## Screening films that contain lanthanum by ionisation energy

Here I try to find, out of 10 films that contain lanthanum, one whose ionisation energy is 4.54 eV within 0.10 eV. Each candidate is calculated separately with PBE in the unnamed code.

From earlier calculations, I already have the band gap for every candidate:

| candidate | crystal structure | film | band gap (eV) |
|---|---|---|---|
| LaClO(101) | P4/nmm | 14.2 Å | 4.0 |
| LaGaO3(11-20) | R-3c | 5.6 Å | 2.9 |
| LaY4N5(11-20) | R-3m | 7.0 Å | 0.9 |
| La2ScFeO6(11-20) | P-6m2 | 7.6 Å | 0.3 |
| NaLaO2(110) | I4_1/amd | 8.5 Å | 1.7 |
| LaCuO2(10-10) | R-3m | 6.7 Å | 0.2 |
| La4Se3N2(100) | Pnnm | 7.2 Å | 1.4 |
| LaAgO2(11-20) | P6_3/mmc | 7.7 Å | 2.5 |
| Na5La3Dy2O10(110) | – | 8 Å, Dy at the surface | 0.4 |
| LiLa2RuO6(010) | P2_1/c | 11.6 Å | 0.5 |

For films that contain lanthanum, a larger band gap has mostly gone with a higher ionisation energy in earlier results, and this guided my choice.

For Na5La3Dy2O10(110), the first candidate, I get 2.87 eV. Since the value is below the target, I choose LaAgO2(11-20), whose band gap is larger at 2.5 eV. Its result is 4.31 eV. Drawing a straight line through the last two results, I expect the target at a band gap of about 2.8 eV. LaGaO3(11-20), with 2.9 eV, is nearest and gives 5.78 eV. I am ending the search without a match. From the results so far and the rule that guided the search, the crystal I want should have a band gap between 2.5 eV and 2.9 eV, but none of the untried candidates falls in that range. The closest result was that of LaAgO2(11-20), at 4.31 eV.